Goal: among 10 crystals of space group Im-3m, find one with a density of 6.2 g/cm³ within 0.4 g/cm³. The density is computed with r2SCAN in the unnamed code for one candidate after another.

The table below gives the known mean atomic mass of each candidate.

| candidate | mean atomic mass (u) |
|---|---|
| W3Mo5 | 128.9 |
| Nb3W5 | 149.7 |
| Li4MgHg3 | 81.7 |
| W3MoO12 | 52.5 |
| Mn3AlNi4 | 53.3 |
| Ta3W5 | 182.8 |
| Y4In3Cu | 95.5 |
| Ta7In | 172.7 |
| Ta3In5 | 139.6 |
| V3W5 | 134.0 |

Among crystals of space group Im-3m, a higher mean atomic mass has mostly gone with a higher density in earlier results, so I chose the next candidate on that basis.

For V3W5, the first candidate, I get 15.0 g/cm³.

Above the target, so next comes W3MoO12, whose mean atomic mass is lower at 52.5 u. It gives 6.4 g/cm³.

That matches the target of 6.2 g/cm³, and the search ends after two runs.